## Finding the pressure at which Na2S (P6_3/mmc) reaches a given minimum direct gap

The task is to determine the pressure that brings the minimum direct gap of Na2S (P6_3/mmc) to 1.87 eV, allowing a deviation of 0.03 eV. Each run is a PBE calculation in Quantum ESPRESSO 7.5. Consider only 0, 2, 4 and 8 GPa, since runs at any other setting are not possible here.

Start with 8 GPa. The result is 2.30 eV. The first value is too high, and it was obtained at an end of the range. Only one direction is left. Setting 4 GPa gives 2.02 eV. From the last two runs, a linear estimate gives 1.9 GPa. The run at the nearest setting, 2 GPa, yields 1.86 eV. The value is accepted. In total, three runs were made.

The runs described above are listed below in the order in which they were made.

```
pressure (GPa),minimum direct gap (eV)
8,2.30
4,2.02
2,1.86
```